At what strain along [001] under uniaxial stress does Mg2SiO4 (spinel) reach a minimum direct gap of 4.82 eV, within 0.01 eV? I addressed this with a series of PBEsol calculations in GPAW 26.7.0. Calculations can be carried out only at the following settings: -1, 0, +1 and +2 %.

I started the search at +1 %, which gave 4.90 eV. The result is too high, but one point cannot show the direction of change, so I added a run at -1 %. This gave 5.01 eV. From a linear estimate through the last two points, the target should lie at roughly +2.5 %. I chose +2 % as the nearest available setting, which gave 4.82 eV. With this value inside the tolerance, I stopped the search after three runs in total.